A crystal among crystals that contain indium with the target transverse speed of sound

My goal was to find, among 13 crystals that contain indium, one whose transverse speed of sound comes to 2.79 km/s within 0.09 km/s. I ran LDA calculations in VASP for one candidate at a time.

The mean atomic mass is already known for every candidate, and I list it below.

| candidate | mean atomic mass (u) |
|---|---|
| ScIn3N4 (Pm-3m) | 55.7 |
| In3As2P (I-4m2) | 87.5 |
| AlGaIn2Sb2As2 (Pmm2) | 90.0 |
| InN (wurtzite) | 64.4 |
| In3AsP2 (P6_3mc) | 80.2 |
| Ga2InAs2P (P3m1) | 72.5 |
| AgInTe2 (I-42d) | 119.5 |
| YScIn2N4 (P2/m) | 52.4 |
| ZnIn2Se2S2 (Cmm2) | 73.9 |
| Ga2In2SbAs3 (Amm2) | 89.5 |
| ScInN2 (C2/m) | 46.9 |
| ScInN2 (P3m1) | 46.9 |
| Sc8AlInN10 (P2/m) | 32.1 |

The choice was guided by earlier results on crystals that contain indium: those with a higher mean atomic mass mostly have a lower transverse speed of sound.

I started with ScInN2 (C2/m), whose transverse speed of sound came out at 4.25 km/s. Too high. Next I took In3AsP2, whose mean atomic mass is higher (80.2 u), and got 2.46 km/s. A straight line through the last two results puts the target at a mean atomic mass of about 74.1 u. Of the crystals left, ZnIn2Se2S2 comes nearest (73.9 u), and it gave 2.12 km/s. This didn't follow the rule: ZnIn2Se2S2 took me further from the target. Evidently mean atomic mass doesn't decide everything, so I continued. As the last result was too low, the search moved to a lower mean atomic mass and took ScIn3N4 (55.7 u), giving 3.85 km/s. A linear estimate from the two latest results gives a mean atomic mass near 66.9 u. I picked InN, whose mean atomic mass of 64.4 u is closest, and found 2.80 km/s. That makes this the crystal I was after, matching 2.79 km/s closely enough.